Among 11 crystals that contain lithium, the aim is to find a crystal with a minimum direct gap of 1.40 eV, within 0.20 eV. The calculations use AM05 in Quantum ESPRESSO and treat one candidate at a time. Before these calculations, the structures were relaxed with PBE.

For every candidate, the mean atomic mass is known in advance. The values are as follows.

| candidate | mean atomic mass (u) |
|---|---|
| Li2NbBiO6 (R-3) | 41 |
| RbLiSO4 (P6_3) | 27 |
| NaLiI6O16 (P-4) | 44 |
| Li2TaNbO6 (Amm2) | 38 |
| CsLiSO4 (P6_3) | 34 |
| LiBiO2 (R-3m) | 62 |
| Li2NbBiO6 (Amm2) | 41 |
| NaLiB2O4 (I-4) | 14 |
| LiAgSO4 (P6_3) | 30 |
| SrLi2Ta2O7 (I4/mmm) | 48 |
| NaLiSO4 (P6_3) | 18 |

Since earlier results for crystals that contain lithium show that those with a higher mean atomic mass mostly have a smaller minimum direct gap, the mean atomic mass of each candidate offered a guide to where its minimum direct gap would lie. The search starts with LiAgSO4, which gives a minimum direct gap of 2.75 eV. This is above the target, and Li2TaNbO6 is chosen next for its higher mean atomic mass of 38 u. It yields 3.41 eV. For Li2TaNbO6, the value moved away from the target. The mean atomic mass is evidently not the only factor, and the search continues. With the value too high, a candidate with a higher mean atomic mass follows. SrLi2Ta2O7, whose mean atomic mass is 48 u, gives 2.57 eV. According to a straight line through the last two results, a mean atomic mass of about 62 u should meet the target. The closest of the remaining crystals is LiBiO2, with 62 u, which gives 1.38 eV. This matches the target of 1.40 eV, so the search stops with this crystal.